We have been working through 12 crystals with the half-Heusler structure to find one with a Fermi velocity of 2.8 ×10⁵ m/s, within 0.3 ×10⁵ m/s, by calculating the Fermi velocity of each candidate in turn with revPBE in FLEUR. We took the crystal structures as relaxed earlier with PBEsol. For each candidate we already had the mean atomic mass, as shown in the following table.

| candidate | mean atomic mass (u) |
|---|---|
| MnCoSe | 64.3 |
| CoMoSi | 61.0 |
| MnCoS | 48.6 |
| PtIrSi | 138.5 |
| TaNiSi | 89.2 |
| NiPtSi | 94.0 |
| NiMoSi | 60.9 |
| ZnInGe | 84.3 |
| InCdGe | 100.0 |
| TiPtSi | 90.3 |
| VNiSi | 45.9 |
| MnCoTe | 80.5 |

Within crystals with the half-Heusler structure, earlier results show the mean atomic mass and the Fermi velocity rising together for the most part, with a higher mean atomic mass mostly meaning a higher Fermi velocity, and this informed the order of the search.

We began with InCdGe and obtained a Fermi velocity of 8.5 ×10⁵ m/s. The result was too high. We therefore chose a candidate with a lower mean atomic mass, MnCoS with 48.6 u, and obtained 2.4 ×10⁵ m/s. The result was too low. We therefore chose a candidate with a higher mean atomic mass, CoMoSi with 61.0 u, and obtained 1.9 ×10⁵ m/s. The calculation for CoMoSi did not follow the rule of thumb and led away from the target, so the mean atomic mass cannot be the whole story. We pressed on with the remaining candidates. With the value below the target, we moved to MnCoSe, whose mean atomic mass of 64.3 u is higher, and found 2.9 ×10⁵ m/s. With this result the sought crystal had been found, and no further candidates were examined.